### Selecting films that contain tellurium by electron affinity

Among 13 films that contain tellurium, the target is an electron affinity of 4.05 eV to within 0.07 eV. Calculations use PBE+D3(BJ) in GPAW 26.7.0 and treat one candidate at a time. The geometries come from a prior relaxation with PBE.

For each candidate, the band gap is known from earlier calculations:

| candidate | crystal structure | film | band gap (eV) |
|---|---|---|---|
| Zn4TeS3(10-10) | – | 13 Å, Te at the surface | 0.758 |
| CdSnTe3(11-20) | R3m | 8.8 Å | 0.751 |
| MgCd2Te3(11-20) | P3m1 | 4.6 Å | 2.407 |
| Mg2TeS(10-10) | – | 7 Å, S at the surface | 1.487 |
| CdTe(11-20) | wurtzite | 11.7 Å | 1.457 |
| Mg2TeSe(10-10) | – | 7 Å, Se at the surface | 1.619 |
| Hg3TeSe2(010) | Imm2 | 13.6 Å | 0.253 |
| ZnCdTe2(11-20) | P3m1 | 9.0 Å | 1.708 |
| Sb4Te3Se3(010) | C2/m | 8.3 Å | 1.075 |
| ZnBeTeS(11-20) | R3m | 3.9 Å | 3.271 |
| ZnTe(110) | zinc blende | 8.7 Å | 1.747 |
| MgTe2(111) | Pa-3 | 12.3 Å | 0.682 |
| Cd3TeSeS(11-20) | P3m1 | 6.6 Å | 1.546 |

Within films that contain tellurium, earlier results link a larger band gap to a smaller electron affinity in most cases. Candidates are chosen with this in mind.

1. The search begins with Hg3TeSe2(010), which gives 4.89 eV.
2. To bring the value down, CdTe(11-20) is chosen for its larger band gap of 1.457 eV. It yields 3.90 eV.
3. A straight line through the last two results puts the target at a band gap of about 1.275 eV. Of the remaining crystals, Sb4Te3Se3(010) comes nearest (1.075 eV) and gives 3.72 eV.
4. The result for Sb4Te3Se3(010) moved away from the target, against the rule of thumb, so the band gap is not all that counts. The search continues. Since the value is below the target, the next candidate has a smaller band gap: MgTe2(111) at 0.682 eV, giving 4.84 eV.
5. From a straight line through the last two points, the target lies at a band gap of about 0.959 eV, so Zn4TeS3(10-10), the nearest remaining candidate at 0.758 eV, is next and gives 3.69 eV.
6. The result falls short of the target. Moving to a smaller band gap, we take CdSnTe3(11-20) (0.751 eV), which gives 4.05 eV.

With this result the crystal in question is found, after six runs.